Screening crystals of space group I4/mmm that contain oxygen for a target mean nearest-neighbour distance

Among 9 crystals of space group I4/mmm that contain oxygen, a crystal is sought whose mean nearest-neighbour distance equals 2.5617 Å to within 0.0100 Å. Candidates are calculated one after the other with PET-MAD-S 1.6 in UPET 0.3.1.

The mean atomic mass of each candidate is already known and is listed below.

| candidate | mean atomic mass (u) |
|---|---|
| Ba3SnO4 | 74.34 |
| Bi2TeO2 | 115.51 |
| Sr2RuO4 | 48.62 |
| Hf2N2O | 80.20 |
| NaAgO | 48.95 |
| Ba2TiO4 | 55.22 |
| Ba3PtO4 | 83.88 |
| Mg5Cd2O7 | 32.74 |
| Ti2N2O | 27.95 |

Within crystals of space group I4/mmm that contain oxygen, earlier results show a larger mean nearest-neighbour distance mostly accompanying a higher mean atomic mass, which guides the selection. For NaAgO, the first candidate, the calculated mean nearest-neighbour distance is 2.1453 Å. This is too low, so a crystal with a higher mean atomic mass is taken next: Bi2TeO2, whose mean atomic mass is 115.51 u. It gives 2.5589 Å. This crystal is the one looked for, and no further candidates need to be examined.